Zn2Hg2TeSe3 (Pm): choice of strain along [100] under uniaxial stress for a target volume per atom

The target is a volume per atom of 27.410 Å³ for Zn2Hg2TeSe3 (Pm), with a tolerance of 0.020 Å³. The setting varied is strain along [100] under uniaxial stress. Each run is an r2SCAN calculation in the unnamed plane-wave code. Only -2.4, -1.2, 0, +1.2 and +2.4 % can be used as settings.

The first calculation is done at +2.4 %. It gives 27.654 Å³. A value that is too high calls for a change of setting. It is known that stretching a crystal usually gives it more volume. This points to 0 %. With 0 %, the value is 27.405 Å³. That is within the allowed distance from 27.410 Å³. The search is complete. Interpolation between the runs puts an exact value of 27.410 Å³ at about +0.05 %.